# Choosing the strain along [001] under uniaxial stress for ScRu (CsCl type) to reach a set Fermi velocity

We want to find the strain along [001] under uniaxial stress at which ScRu (CsCl type) has a Fermi velocity of 5.498 ×10⁵ m/s, allowing a tolerance of 0.005 ×10⁵ m/s. The calculations use r2SCAN in Quantum ESPRESSO 7.5. The geometries were taken from an earlier relaxation with PBE. Only the settings -3.6, -2.4, -1.2 and 0 % were available for the runs.

At −3.6 %, the starting point, the result is 5.590 ×10⁵ m/s. The starting setting was at one end of the range, and the value it produced is too high. This leaves only settings on one side to try. We therefore continue with −1.2 %, which yields 5.530 ×10⁵ m/s. Based on a linear estimate through the last two runs, the target should lie at about +0.1 %. At 0 %, the nearest available setting, the result is 5.498 ×10⁵ m/s. The result is close enough to the target of 5.498 ×10⁵ m/s, and the search stops after three runs.